We seek the strain along [11-20] under uniaxial stress for which the calculated volume per atom of ZrN (NiAs type) equals 11.61 Å³ within 0.01 Å³. All runs use LDA in SIESTA. For this question, the available settings are -1.5, -0.75, 0, +0.75 and +1.5 % only.

At -1.5 %, the starting point, the result is 11.55 Å³. The value so far is too low. Since stretching a crystal usually gives it more volume, the next setting is 0 %, which gives 11.65 Å³. A straight line through the last two points puts the target near -0.60 %. We run at -0.75 %, the nearest available setting, and obtain 11.60 Å³. The target is reached within the tolerance after three runs, and the search ends here.